At which share of Cl replaced by Br does the volume per atom of Cs2CdPbCl6 (P4/mmm) reach 36.675 Å³, within 0.300 Å³? This section answers the question with PET-OMat-S calculations in UPET 0.3.1. You may choose only among 0, 33.3, 50, 83.3 and 100 %, since no other settings can be run.

The search begins with a run at 100 %, which gives 39.261 Å³. The first run was made at an extreme setting, and the result was above the target. This leaves settings on one side only. We therefore try 83.3 % next and obtain 38.525 Å³. That step was in the right direction, but short of the target. A run further on, at 33.3 %, gives 35.672 Å³. From the last two runs, a linear estimate gives about 51 %. The run at 50 %, the nearest setting available, yields 36.730 Å³. This is within the tolerance, so the search ends after four runs.